The task is to find the biaxial strain in the (001) plane at which the density of TaW6 (C2/m) reaches 19.41 g/cm³, within 0.04 g/cm³. Calculations with r2SCAN in the unnamed code answer it. Only -3.6, -2.4, -1.2 and 0 % can be used. Other settings are not available for runs.

First run: at 0 %, the value is 18.86 g/cm³. The value so far is too low. It is known that stretching a crystal usually lowers its density. The next setting is therefore −2.4 %. It gives 19.41 g/cm³. The result meets the target of 19.41 g/cm³ within the tolerance. The search stops after two runs.